Among 12 crystals that contain oxygen, one with a volume per atom of 12.118 Å³, within 0.600 Å³, was sought. Candidates were calculated one after another with HSE06, using the unnamed code.

The following table gives the known mean atomic mass of each candidate.

\begin{tabular}{lrr}
\hline
candidate & structure & mean atomic mass (u) \\
\hline
Cu2O & Pn-3m & 47.70 \\
BaZnO2 & Cmcm & 58.68 \\
Sr3GaO & Pm-3m & 69.72 \\
BaSrCa2Sb2O & Imm2 & 80.66 \\
Zr2TiSiO8 & Cmm2 & 32.20 \\
Ba2HfTaO6 & Fm-3m & 73.01 \\
Ga4CN2O & I-42m & 41.86 \\
Sr2LiRuO6 & I4/m & 37.92 \\
Ba2LiRuO6 & Fm-3m & 47.87 \\
PdRuO2 & R-3m & 59.87 \\
BaNaNb2O6 & P4/mmm & 44.21 \\
SrO2 & I4/mmm & 39.87 \\
\hline
\end{tabular}

The search was guided by a trend seen earlier for crystals that contain oxygen: where the mean atomic mass was higher, the volume per atom was mostly larger as well.

1. The search began with Zr2TiSiO8, which gave 10.789 Å³.
2. The value lay below the target, so SrO2, with a higher mean atomic mass (39.87 u), followed. It gave 13.975 Å³.
3. A linear estimate from the last two results placed the target near a mean atomic mass of 35.40 u. The closest candidate left was Sr2LiRuO6, with 37.92 u, which gave 11.923 Å³.

This crystal matched the target of 12.118 Å³, and the search was ended after three runs.